# Finding the share of S replaced by Se that gives SiS2 (CdI2 type) its wanted mean nearest-neighbour distance

The task: find the share of S replaced by Se that gives SiS2 (CdI2 type) a mean nearest-neighbour distance of 2.476 Å, within 0.010 Å. We use rVV10 in the unnamed plane-wave code. The available runs use 0, 25, 50, 87.5 and 100 %, and nothing lies in between.

We start at 87.5 % and obtain 2.458 Å. We need a second point, because the value is too low and one run does not show the way. At 50 % we get 2.399 Å. The last two runs, joined by a straight line, point to about 99 %. At 100 %, the nearest available setting, we find 2.510 Å. No available setting meets the target of 2.476 Å. The neighbouring settings 87.5 % and 100 % bracket it, yet both miss the tolerance. Of the two, 87.5 % comes closest at 2.458 Å, and a linear interpolation places the target near 92 %.